# Target mean nearest-neighbour distance: candidates among crystals of space group P-3m1

Which of 9 crystals of space group P-3m1 has a mean nearest-neighbour distance of 2.196 Å, within 0.030 Å? We calculate the mean nearest-neighbour distance one candidate at a time with SevenNet-l3i5 in SevenNet. For every candidate, the mean atomic mass is known beforehand and given below.

| candidate | mean atomic mass (u) |
|---|---|
| SrCd2Sb2 | 111 |
| CaMg2Sb2 | 66 |
| ZrHf2C3 | 81 |
| TiAl3Ni2 | 41 |
| Al2SnC2 | 39 |
| CaMg2As2 | 48 |
| Sr2TiGeO6 | 39 |
| Zr3HfTi2N6 | 53 |
| SrCu2Sb2 | 92 |

Earlier results for crystals of space group P-3m1 show that those with a higher mean atomic mass mostly have a larger mean nearest-neighbour distance. This guides the choice of candidates.

The calculation for TiAl3Ni2, the first candidate, yields a mean nearest-neighbour distance of 2.512 Å. This is too high, so the next candidate has a lower mean atomic mass: Al2SnC2, with 39 u. It gives 2.177 Å. The result is close enough to 2.196 Å, and this crystal completes the search.